Target volume per atom of ZnIn2S4 (P6_3mc): scan over strain along [1-100] under uniaxial stress

Calculations with optB88-vdW in SIESTA were run for ZnIn2S4 (P6_3mc) to find the strain along [1-100] under uniaxial stress giving a volume per atom of 23.577 Å³, within 0.010 Å³. The available settings were -3, -2, -1 and 0 %, and no runs were made at other values.

A first run was made at -2 %. It gave 23.669 Å³. So far the value had been too high. It is established that stretching a crystal usually gives it more volume, so -3 % was chosen for the next run, and it gave 23.575 Å³. That result was close enough to 23.577 Å³, so the search stopped after two runs. An interpolation between the runs gave about -2.98 % as the setting for exactly 23.577 Å³.